### Search among crystals that contain oxygen for a target mean nearest-neighbour distance

This section records a search among 10 crystals that contain oxygen for one with a mean nearest-neighbour distance of 2.007 Å, within 0.010 Å. Each candidate was calculated in turn with PBE+U in VASP 6.6.1.

The known mean atomic mass of the candidates is as follows.

```
candidate,structure,mean atomic mass (u)
PbTiO3,Amm2,61
BaAl2SnO6,R32,41
WSi3O8,Cmmm,33
BaCaZrTiO6,F-43m,41
MgZnCdSnO4,Pmmm,48
NiO,P4_2/mmc,37
Ni3O4,Fd-3m,34
ScAlCu2O4,P-3m1,33
SrSn2PbO6,Pmm2,63
HfO2,P4_2/nmc,70
```

I relied on a trend seen in earlier results for crystals that contain oxygen: where the mean atomic mass is higher, the mean nearest-neighbour distance is mostly larger as well. The first candidate is SrSn2PbO6, and its mean nearest-neighbour distance comes out as 2.173 Å. That is too high, so I turned next to a crystal with a lower mean atomic mass: BaAl2SnO6, whose mean atomic mass is 41 u. It gives 2.011 Å. I therefore take this crystal as the answer to the search, after two runs in total.